This entry searches 12 crystals that contain gallium for a transverse speed of sound of 4.212 km/s within 0.100 km/s. Each candidate is calculated in turn with PET-MAD-S 1.6+D3(BJ) in UPET. The following values of mean nearest-neighbour distance come from earlier calculations on the candidates.

| candidate | mean nearest-neighbour distance (Å) |
|---|---|
| GaN (wurtzite) | 1.9396 |
| Ga2InSb3 (P3m1) | 2.6799 |
| GaIn2As2N (I-4m2) | 2.3319 |
| Sc4AlGa3N8 (Cm) | 2.1359 |
| AlGaInN3 (P3m1) | 1.9418 |
| AlGa4As5 (I-4) | 2.4423 |
| AlGa3Sb3As (R3m) | 2.5656 |
| Ga3In2Sb5 (I-4m2) | 2.6882 |
| Al10GaBN12 (P1) | 1.8164 |
| YScGaN3 (Pmmm) | 2.2141 |
| GaIn2As2P (P-4m2) | 2.5099 |
| Y2AlGa3In2N8 (Pm) | 1.9983 |

The candidates are crystals that contain gallium. Earlier results for crystals that contain gallium indicate that a larger mean nearest-neighbour distance mostly comes with a lower transverse speed of sound, and this guides which candidate is tried. The search begins with AlGa3Sb3As, whose transverse speed of sound comes out at 2.499 km/s. Too low: the search moves to a smaller mean nearest-neighbour distance, choosing Sc4AlGa3N8 (2.1359 Å). The result is 5.181 km/s. The last two results, joined by a straight line, point to a mean nearest-neighbour distance of about 2.2911 Å. Of the remaining crystals, GaIn2As2N (2.3319 Å) is nearest, with 2.501 km/s. By linear estimate from the last two results, the target lies near a mean nearest-neighbour distance of 2.2068 Å. The closest remaining candidate, YScGaN3 at 2.2141 Å, gives 4.185 km/s. This crystal is the one sought, and the search ends after four runs.